# Matching a set Debye temperature across crystals that contain thorium

This entry searches 11 crystals that contain thorium for a Debye temperature of 256.6 K. A deviation of 10.0 K is accepted. Each candidate is calculated in turn with PBEsol in the unnamed plane-wave code.

Earlier calculations give the mean nearest-neighbour distance of each candidate. The table lists these values.

```
candidate           mean nearest-neighbour distance (Å)
Th2AsP (P4/mmm)                                  3.0802
Th2GaH4 (I4/mcm)                                 2.1954
Th2BrN2Cl (P2_1/m)                               2.6178
ThB12 (Fm-3m)                                    1.8229
ThAl8Fe4 (I4/mmm)                                2.5870
ThHf2O6 (C2/m)                                   2.0529
ThHf2O6 (P-31m)                                  2.1095
Th3Al2 (P4/mbm)                                  3.0017
ThZr2O6 (P-31m)                                  2.1211
ThSn3 (Cu3Au type)                               3.3144
ThLa3Zn2 (Fmm2)                                  3.0105
```

For crystals that contain thorium, the mean nearest-neighbour distance and the Debye temperature tend to move in opposite directions. A larger mean nearest-neighbour distance usually means a lower Debye temperature. The search uses this pattern.

The calculation for ThAl8Fe4 comes first. Its Debye temperature is 538.4 K. The target is lower. Hence ThSn3 is tried, whose mean nearest-neighbour distance is larger at 3.3144 Å. Its value is 221.8 K. The linear estimate from the last two results is a mean nearest-neighbour distance of roughly 3.2344 Å. Th2AsP, with 3.0802 Å, is the closest of those left, and its result is 254.2 K. This crystal is the one that was looked for.